The task is to find, among 12 films that contain nitrogen, a crystal with an electron affinity of 2.88 eV, to within 0.09 eV. Each candidate is calculated separately with PBE+D3 in CP2K 2026.2. Before the calculations, each structure was relaxed using PBE. Known values of the band gap from earlier calculations are given for all candidates in the table below.

| candidate | crystal structure | film | band gap (eV) |
|---|---|---|---|
| Ge3N4(0001) | P6_3/m | 6.2 Å | 0.99 |
| Al4InN5(10-10) | – | 14 Å, In at the surface | 0.75 |
| Ge2SnN4(010) | P2_1/m | 6.4 Å | 0.56 |
| GaAl3N4(11-20) | P3m1 | 7.9 Å | 2.38 |
| Si2CN4(100) | Aea2 | 5.5 Å | 3.59 |
| Si3N4(0001) | P6_3/m | 7.3 Å | 1.91 |
| AlGaInN3(11-20) | P3m1 | 8.2 Å | 0.88 |
| GaInAsN(11-20) | R3m | 3.7 Å | 1.26 |
| Ca2NF(11-20) | R-3m | 7.1 Å | 0.99 |
| In2PN(11-20) | P3m1 | 3.9 Å | 1.55 |
| AlN(110) | zinc blende | 15.6 Å | 2.82 |
| InN(11-20) | wurtzite | 7.2 Å | 0.54 |

Within films that contain nitrogen, earlier results show that the electron affinity is mostly smaller when the band gap is larger. Candidates are chosen with this in mind. First we calculate AlGaInN3(11-20): the electron affinity is 4.36 eV. The value is too high. GaAl3N4(11-20), with a larger band gap of 2.38 eV, comes next and gives 3.32 eV. The last two results, joined by a straight line, point to a band gap near 3.01 eV. Running AlN(110), whose band gap of 2.82 eV is the nearest among those left, gives 2.89 eV. The result matches the target of 2.88 eV, so this is the crystal sought. The search ends after three runs.